**Searching crystals that contain sulfur for a chosen minimum direct gap**

We look for a crystal among 14 crystals that contain sulfur with a minimum direct gap of 0.257 eV. A deviation of up to 0.060 eV is accepted. Each candidate is calculated separately with FLEUR MaX-R8.1 at the LDA level. We did not relax the structures again here. They had already been relaxed with r2SCAN+rVV10.

For all candidates, the mean atomic mass is known in advance:

<table>
<tr><th>candidate</th><th>structure</th><th>mean atomic mass (u)</th></tr>
<tr><td>InS</td><td>R-3m</td><td>73.4</td></tr>
<tr><td>Pb4Se3S</td><td>P4/mmm</td><td>137.2</td></tr>
<tr><td>BS</td><td>R-3m</td><td>21.4</td></tr>
<tr><td>Ge2Sb2S5</td><td>P-3m1</td><td>61.0</td></tr>
<tr><td>MgSnS2</td><td>P4/nmm</td><td>51.8</td></tr>
<tr><td>PtS2</td><td>CdI2 type</td><td>86.4</td></tr>
<tr><td>PbS</td><td>rock salt</td><td>119.6</td></tr>
<tr><td>Ga2SeS</td><td>P-6m2</td><td>62.6</td></tr>
<tr><td>GeBi2Sb2S7</td><td>P3m1</td><td>79.9</td></tr>
<tr><td>WS2</td><td>P6_3/mmc</td><td>82.7</td></tr>
<tr><td>HfS2</td><td>R-3m</td><td>80.9</td></tr>
<tr><td>MoS2</td><td>P6_3/mmc</td><td>53.4</td></tr>
<tr><td>Sn2SeS</td><td>Pmc2_1</td><td>87.1</td></tr>
<tr><td>SnPbSeS</td><td>P-6m2</td><td>109.2</td></tr>
</table>

Earlier results for crystals that contain sulfur show a trend. Those with a higher mean atomic mass mostly have a smaller minimum direct gap. We use this to guide the choice.

The search begins with GeBi2Sb2S7, which gives 0.486 eV. Too high. We move to a higher mean atomic mass and try Sn2SeS (87.1 u). The result is 0.915 eV. Sn2SeS went the wrong way. The mean atomic mass alone does not decide the outcome. Since the value is too high, we look for a higher mean atomic mass. SnPbSeS has 109.2 u. It gives 0.546 eV. A straight line through the last two points hits the target near a mean atomic mass of 126.5 u. The best remaining match is PbS, at 119.6 u. Its result is 0.246 eV. This crystal matches the target within the tolerance. The search is done.